# Biaxial strain in the (0001) plane as a control parameter for the density of AlIn3O6 (R3)

Calculations at the MACE-MPA-0 level with MACE were used to find the biaxial strain in the (0001) plane for which the density of AlIn3O6 (R3) equals 6.697 g/cm³ to within 0.010 g/cm³. Runs can be performed only at the settings -3.6, -2.4, -1.2 and 0 %, and no intermediate values are accessible.

At 0 %, a value of 6.522 g/cm³ was obtained.

The value obtained so far was too low. Since stretching a crystal usually lowers its density, the search moved to -1.2 %, which gave 6.612 g/cm³.

A straight line through the last two runs reaches the target at about -2.3 %. The nearest available setting, -2.4 %, gave 6.703 g/cm³.

With this value, the target is reproduced within the tolerance, and the search was terminated.